# A search over the pressure for a target volume per atom of ZrTiTa2Si4 (Pmmm)

Calculations with PBEsol in Quantum ESPRESSO 7.5 are used to find a pressure for ZrTiTa2Si4 (Pmmm). At that setting, the volume per atom should equal 15.328 Å³ within 0.030 Å³. Only the settings 0, 1.5, 3, 4.5 and 6 GPa can be computed. Values between them are not available.

The first setting is 4.5 GPa. It gives 15.175 Å³.

So far the result is too low. It is known that pressure lowers the volume per atom. The search therefore moves to 3 GPa. The value there is 15.310 Å³.

The target of 15.328 Å³ is thus met. The search required two runs.